Task: find the shear strain between [0001] and [11-20] that gives Ti (hcp) a mean nearest-neighbour distance of 2.8609 Å, within 0.0040 Å. The answer comes from MEAM calculations done in LAMMPS 22 Jul 2025. The search is limited to the settings 0, +2.25, +4.5 and +6.75 %, since runs are possible there and nowhere else.

The search starts at 0 %. The result is 2.8902 Å. The result of the first run, taken at an end of the available settings, is too high. This leaves the settings on one side only. With +4.5 %, the calculation gives 2.8369 Å. A linear estimate from the last two runs points to about +2.5 %. The closest setting on offer is +2.25 %. It gives 2.8636 Å. That lies within the tolerance around the target of 2.8609 Å. The search stops here.